Among 11 crystals of four elements, I search for a band gap of 3.66 eV within 0.09 eV, using rSCAN in VASP for one candidate after another. The formation energy of each candidate is known from earlier calculations and is listed below.

| candidate | formation energy (eV/atom) |
|---|---|
| MgZnTe2O8 (P2) | -1.60 |
| LaYAl2O6 (P4/mmm) | -3.65 |
| Ta3BiN4O4 (Cm) | -1.53 |
| YSc3In2N6 (Amm2) | -1.37 |
| ScAl2InN4 (P3m1) | -1.24 |
| Ta3VN4O4 (Cm) | -1.98 |
| CrFeNiPt (Pmm2) | -0.16 |
| WMoAs2P2 (Cm) | -0.30 |
| V3GeSnC3 (Pmm2) | 0.40 |
| Mg4PbAs2P2 (P4/mmm) | -0.35 |
| BaZrGa2O6 (P4/mmm) | -2.51 |

Among crystals of four elements, those with a higher formation energy have mostly shown a smaller band gap in earlier results. I relied on this when selecting candidates.

1. My first calculation is for BaZrGa2O6 and gives 1.92 eV.
2. That is too low, so I take a crystal with a lower formation energy next: LaYAl2O6, with -3.65 eV/atom. It gives 3.69 eV.

It matches the target of 3.66 eV, so the search ends with this crystal.